Among 11 films that contain potassium, we look for one whose electron affinity equals 1.57 eV within 0.10 eV. VASP calculates the electron affinity at the r2SCAN level for one candidate at a time. These calculations use structures previously relaxed with PBE. Earlier calculations give the band gap of each candidate, as listed below.

| candidate | crystal structure | film | band gap (eV) |
|---|---|---|---|
| KCaCO3F(11-20) | P-6m2 | 7.7 Å | 4.5 |
| K2SiBrF5(110) | – | 12 Å, Br at the surface | 2.3 |
| KAlMo2O8(10-10) | P-3m1 | 9.7 Å | 0.7 |
| KI(110) | CsCl type | 15.4 Å | 3.7 |
| K3P(10-11) | P6_3/mmc | 8.9 Å | 0.2 |
| KF(001) | rock salt | 16.3 Å | 6.0 |
| KClO3(100) | Pnma | 6.9 Å | 6.2 |
| KSbS2(001) | C2/c | 11.9 Å | 1.7 |
| CsK2I3(110) | – | 10 Å, K at the surface | 3.6 |
| K2HCl(11-20) | R-3m | 4.3 Å | 3.8 |
| K2Si2Pb2O7(10-10) | P-3 | 14.9 Å | 3.5 |

Among films that contain potassium, those with a larger band gap mostly have a smaller electron affinity, according to earlier results. We use this to choose the next candidate. The first calculation, for KF(001), returns an electron affinity of 0.34 eV. Too low. The next choice is KCaCO3F(11-20), with a smaller band gap of 4.5 eV, and it returns 1.49 eV. That value meets the target, which identifies this crystal and ends the search.